Which biaxial strain in the (0001) plane gives TaCr5N6 (P-6m2) the wanted mean nearest-neighbour distance

I looked for the biaxial strain in the (0001) plane that brings the mean nearest-neighbour distance of TaCr5N6 (P-6m2) to 2.0648 Å, within 0.0030 Å, using PBE in VASP and trying one setting after another. Bear in mind that the calculations can be set up at -3, -1.5, 0, +1.5 and +3 % and at no other settings.

I started at 0 % and got 2.0498 Å. The value so far was too low, and since stretching a crystal usually moves its atoms apart, the next setting had to lie on the side that corrects this. I chose +3 %, which gave 2.0796 Å.

A linear estimate from the last two runs gives roughly +1.5 %, and since +1.5 % is the nearest available setting, I ran that and obtained 2.0651 Å. Since this lies within the tolerance, the search was complete after three runs.

To keep things in one place, I have collected all of those runs below, in the order they were made.

\begin{tabular}{lr}
\hline
strain (\%) & mean nearest-neighbour distance (Å) \\
\hline
0 & 2.0498 \\
3 & 2.0796 \\
1.5 & 2.0651 \\
\hline
\end{tabular}